Which of 12 crystals that contain germanium has a maximum zone-centre phonon frequency without LO shift of 842.5 cm⁻¹, within 30.0 cm⁻¹? We calculate the maximum zone-centre phonon frequency without LO shift for one candidate at a time, using PBEsol in VASP 6.6.1.

The following table gives the mean nearest-neighbour distance of every candidate, taken from earlier calculations.

| candidate | structure | mean nearest-neighbour distance (Å) |
|---|---|---|
| ZrHfGe2 | P4/mmm | 2.694 |
| Pd6SiGe2 | P-6 | 2.479 |
| Zr4PdPt3Ge4 | P-43m | 2.646 |
| Ge2SnS3 | Immm | 2.679 |
| Ca2Ge | antifluorite | 3.082 |
| Si3Ge4Sn3 | R3m | 2.500 |
| MgGePN | P3m1 | 2.017 |
| HfGeO4 | Cmmm | 1.937 |
| Ge3N4 | Fd-3m | 1.924 |
| Ni2SiGe | Heusler | 2.485 |
| ZrSi2GeO8 | Cmm2 | 1.822 |
| LaGe3 | Cu3Au type | 3.096 |

Among crystals that contain germanium, a larger mean nearest-neighbour distance mostly goes with a lower maximum zone-centre phonon frequency without LO shift. This is known from earlier results. It guided my choice.

1. We start with LaGe3. The result is 186.9 cm⁻¹.
2. Since the result is too low, we look for a smaller mean nearest-neighbour distance. MgGePN has 2.017 Å. Its result is 700.2 cm⁻¹.
3. This is too low. So we pick a crystal with a smaller mean nearest-neighbour distance: ZrSi2GeO8, with 1.822 Å. It gives 874.2 cm⁻¹.
4. From the last two results, a straight line suggests a mean nearest-neighbour distance near 1.858 Å. We take Ge3N4, whose mean nearest-neighbour distance is 1.924 Å. The result is 825.8 cm⁻¹.

This is within the tolerance of the target. So this is the crystal we were looking for.